Among 12 crystals of 5 elements, we are looking for one with a formation energy of -1.50 eV/atom, within 0.10 eV/atom. We compute the formation energy for one crystal after another, using r2SCAN in VASP.

For every candidate we already know the mean atomic mass, listed below.

```
candidate,structure,mean atomic mass (u)
BaCaZrHfO6,Pm,54
Ag2HgSnSe2S2,Cm,95
YSc3ZrHfO10,Cm,41
Ca3Zn2CdSe3S3,P31m,58
LaInAg2Se2O2,P4mm,82
Ga2In2SbAsP2,P1,78
Cs2AgAuBr2Cl4,Fmmm,87
AlGa3InAs4P,Cm,68
Al2Ga3InAs5P,Cm,65
TiTaNbCN2,P1,60
AlGaIn2Sb2As2,P-4m2,90
Al2Ga2In2Sb5As,Pm,92
```

We can use a trend from earlier results: among crystals of 5 elements, the mean atomic mass and the formation energy mostly rise together. So when the formation energy should be higher, we pick a candidate whose mean atomic mass is higher.

First up is Ga2In2SbAsP2, with a formation energy of -0.33 eV/atom.

The result exceeds the target. The next choice, TiTaNbCN2, has a lower mean atomic mass of 60 u and gives -1.06 eV/atom.

A straight line through the two latest results crosses the target at a mean atomic mass of about 49 u. So we pick BaCaZrHfO6, with 54 u, and get -3.63 eV/atom.

The linear estimate from the last two results is a mean atomic mass of about 59 u. We take Ca3Zn2CdSe3S3 (58 u), the closest one left, and get -1.44 eV/atom.

This is the one, so we stop the search here.